In this exercise, the pressure is varied until the volume per atom of Zr2HfTiO8 (P2) lies within 0.020 Å³ of 12.933 Å³. The volume per atom is calculated with PET-OMAD-S in UPET. The settings that can be run are 0, 1.5, 3 and 6 GPa, and nothing in between.

Starting at 0 GPa, the result is 13.356 Å³.
So far the result is too high, and it is known that pressure lowers the volume per atom. The search therefore continues with 3 GPa and obtains 13.140 Å³.
Drawing a straight line through the last two results gives an estimate of about 5.9 GPa. We run at 6 GPa, the nearest available setting, and get 12.935 Å³.
This result lies within the tolerance, and the search ends here.